For MoSi2 (I4/mmm), the pressure that gives a change in volume per atom of −1.309 % within 0.090 % is determined with PBEsol, using VASP 6.6.1. Runs are possible only at the following settings: 1.5, 3, 4.5 and 6 GPa.

The first run, at 4.5 GPa, gives −1.949 %. The value lies below the target. To establish the direction, a further run is made at 6 GPa, which gives −2.557 %. From a straight line through the two most recent results, the target is expected near 2.9 GPa. At 3 GPa, the closest available setting, −1.321 % is obtained. The result is close enough to −1.309 %, so the search is ended. In total, three runs were made.

All runs described above are listed below in the order in which they were made.

```json
[
  {"pressure (GPa)": 4.5, "change in volume (%)": -1.949},
  {"pressure (GPa)": 6, "change in volume (%)": -2.557},
  {"pressure (GPa)": 3, "change in volume (%)": -1.321}
]
```